Among 10 crystals of space group Pm-3m, we seek one whose Debye temperature equals 496.0 K within 20.0 K, evaluating the candidates one after another with BEEF-vdW in VASP 6.6.1.

Values of the mean nearest-neighbour distance from earlier calculations are available for all candidates and appear in the table that follows.

```
candidate  mean nearest-neighbour distance (Å)
Y3GaO                                     2.55
Ta3VC4                                    2.21
Hf3CdN4                                   2.30
Hf3CuN4                                   2.25
MgHf3N4                                   2.25
Pt4Se3S                                   2.64
Ti3CrN4                                   2.12
TiCr3N4                                   2.10
Ba3InO                                    3.00
Ca3SiO                                    2.56
```

The choice of candidates was guided by earlier results for crystals of space group Pm-3m, in which a larger mean nearest-neighbour distance mostly came with a lower Debye temperature.

1. For the first candidate, Y3GaO, the calculation gives 349.7 K.
2. The result is below the target, so Hf3CdN4, with a smaller mean nearest-neighbour distance of 2.30 Å, is calculated next and gives 488.6 K.

This is the crystal that was sought, and the search ends here.